**Searching crystals of three elements for a target bulk modulus**

The aim was to identify which of 11 crystals of three elements had a bulk modulus of 115.17 GPa within 7.00 GPa. Candidates were calculated one after the other with AM05 in VASP. Values of the volume per atom from earlier calculations were available for all candidates and are given below.

| candidate | structure | volume per atom (Å³) |
|---|---|---|
| TiPdGe | half-Heusler | 16.9 |
| Zn3Te2Se | P3m1 | 26.3 |
| NaHO | P2_1/m | 10.9 |
| CsSnI3 | cubic perovskite | 48.3 |
| TiSiO4 | F-43m | 20.6 |
| W2MoSi6 | C222 | 13.2 |
| MgAuSb | half-Heusler | 22.4 |
| HfGeO4 | I-4m2 | 12.4 |
| Be4Te3O | P-43m | 17.4 |
| KAg2Sb | Heusler | 22.8 |
| B4Sb3As | P-43m | 16.8 |

The selection relied on a trend observed earlier for crystals of three elements: where the volume per atom was larger, the bulk modulus was mostly lower.

1. We began with HfGeO4, which gave 189.30 GPa.
2. Since the value exceeded the target, the next candidate was chosen with a larger volume per atom. The calculation for MgAuSb (22.4 Å³) yielded 79.00 GPa.
3. Drawing a straight line through the last two results gave an estimated volume per atom of about 19.1 Å³. The closest remaining candidate was TiSiO4, with 20.6 Å³, which gave 115.93 GPa.

This value fell within the tolerance, so the crystal was accepted and the search was concluded.